# Which of the crystals that contain magnesium meets a set band gap

The aim was to find which of 10 crystals that contain magnesium had a band gap of 7.262 eV, within 0.100 eV. The band gap was calculated for one candidate at a time with optB88-vdW in VASP 6.6.1.

The candidates and their known mean atomic masses are listed below.

```
candidate                 mean atomic mass (u)
MgBi2O6 (C2/m)                              60
YMg3 (Fm-3m)                                40
KMgF3 (cubic perovskite)                    24
MgGeO3 (Cmcm)                               29
MgSiAsP (I2_12_12_1)                        40
MgO (P4_2/mnm)                              20
MgCu3O4 (P4/mmm)                            35
MgSiP2 (I-42d)                              29
MgZnTe2 (P4/mmm)                            86
MgCdTe2 (P-4m2)                             98
```

Earlier data on crystals that contain magnesium linked a higher mean atomic mass with a smaller band gap in most cases. This relation, limited to crystals that contain magnesium, directed the search.

Candidate 1, MgZnTe2, gave a band gap of 0.000 eV.

Below target, so the search moved to a lower mean atomic mass: KMgF3 (24 u) gave 7.331 eV.

With this result inside the tolerance, the crystal was identified and no further candidates were examined. The search used two runs.